Using the chgnet package with CHGNet 0.3.0, several runs were made to find the pressure at which MnFe6Co (Pmm2) has a lattice parameter c of 4.2158 Å, allowing a difference of 0.0030 Å. Only a fixed set of settings is available for the runs, namely 0, 4, 8, 12 and 16 GPa.

The value at 12 GPa, the first setting tried, is 4.1970 Å.

Because pressure usually shortens the lattice parameters, and the value at this point is too low, it makes sense to move to 8 GPa. This run gave 4.2168 Å. The result is within the tolerance, so the search is complete after two runs.